## Screening crystals that contain gallium by Debye temperature

This search looks for a Debye temperature of 818 K, within 20 K, among 10 crystals that contain gallium, calculating one candidate at a time with PET-OMAD-S+D3(BJ) in UPET 0.3.1. Each candidate's mean atomic mass is known in advance and listed below.

```
candidate       structure  mean atomic mass (u)
Sc6GaN7              R-3m                 31.25
GaAg2BTeSe3            P1                 82.60
Zn3GaBN4               Cc                 36.97
Ga5As4P               R3m                 67.93
AlGaInP3             Imm2                 50.74
Sc5GaIn2N8             Cm                 39.76
Ga4As3P              Amm2                 66.83
Y2ScGaN4             R-3m                 43.56
AlGaInN3             P2_1                 42.26
Al3GaIn2Sb2As4         C2                 76.96
```

The choice draws on earlier results for crystals that contain gallium: there, a higher mean atomic mass usually comes with a lower Debye temperature.

1. The first run, on Al3GaIn2Sb2As4, yields 258 K.
2. Too low, so the search moves to a lower mean atomic mass and takes Sc6GaN7 (31.25 u), which yields 819 K.

This crystal fits the target, and no further candidates are needed.